Let's find the pressure at which the mean nearest-neighbour distance of HfSiO4 (P-42_1m) hits 1.8320 Å, within 0.0009 Å. We use GPAW with r2SCAN for each run. The list of possible settings is short: 0, 2.5, 5 and 10 GPa. Nothing outside that list can be run.

A first run at 10 GPa gives 1.8188 Å. Here the physics tells us where to go: pressure usually brings the atoms closer together. Our value is too low, so we step to 5 GPa and get 1.8274 Å. A straight line through the two most recent points crosses the target at about 2.3 GPa. Running at the nearest setting, 2.5 GPa, gives 1.8318 Å. That is within the tolerance, and the search stops after three runs.